Which biaxial strain in the (001) plane gives YScSi2O7 (C2) a volume per atom of 12.12 Å³, within 0.03 Å³? To find out, we ran PBEsol calculations in ABINIT 10.8.3 at several settings. The available settings for this search are 0, +1.2, +2.4 and +3.6 %, so the answer has to be taken from these alone.

Starting at 0 %, we obtain 12.07 Å³.
With the value too low, the choice of the next setting follows from the fact that stretching a crystal usually gives it more volume. Accordingly, +1.2 % is tried next, and it yields 12.21 Å³.
The search ends without a setting inside the tolerance. The target of 12.12 Å³ falls between the results for 0 % and +1.2 %, which are adjacent among the available settings, yet both miss it. 0 % comes closest, with 12.07 Å³. Interpolating linearly between the two gives an estimate of about +0.4 %.